## Solution: picking one of the crystals that contain palladium with a set maximum atomic spin moment

Sought is a crystal among 12 crystals that contain palladium whose maximum atomic spin moment lies within 0.070 μB of 3.073 μB. Calculations use PBE in SIESTA, one candidate after another. The crystal structures were relaxed beforehand with another method, PBEsol. From earlier calculations, the candidates have the densities of states near the Fermi level shown in the table.

| candidate | structure | DOS within 0.2 eV of the Fermi level (states/eV per atom) |
|---|---|---|
| CoNi2Pd | P-6m2 | 1.205 |
| FePd | CsCl type | 1.421 |
| Co2Ni2Pd | R-3m | 1.210 |
| Fe3CoPd2 | P3m1 | 1.031 |
| Co2NiPd | Pmmm | 1.147 |
| Co3Pd2 | I4/mmm | 0.965 |
| MnCoNi3Pd3 | P-4m2 | 1.018 |
| Ni4Pd3Si | Pm | 1.246 |
| Mn3AuPd2 | Cmmm | 0.564 |
| FePd | P4/mmm | 0.637 |
| MnCoNiPd | Pmm2 | 0.731 |
| FePd | R-3m | 0.855 |

For crystals that contain palladium, earlier results suggest that a higher density of states near the Fermi level mostly comes with a smaller maximum atomic spin moment. The candidates are picked with this in mind.

First comes Co2NiPd. Its maximum atomic spin moment is 1.768 μB. That is too low, so a crystal with a lower density of states near the Fermi level comes next: FePd (R-3m), with a density of states near the Fermi level of 0.855 states/eV per atom. It gives 2.907 μB. Drawing a straight line through the last two results gives a density of states near the Fermi level of about 0.812 states/eV per atom for the target. Next, then, is MnCoNiPd (0.731 states/eV per atom), with 3.508 μB. Answer: none of the remaining candidates. To reach the target of 3.073 μB, the wanted crystal would need a density of states near the Fermi level from 0.731 states/eV per atom to 0.855 states/eV per atom, judging by the results so far and the rule used in the search. No untried candidate lies in that range. The nearest result came from FePd (R-3m), at 2.907 μB.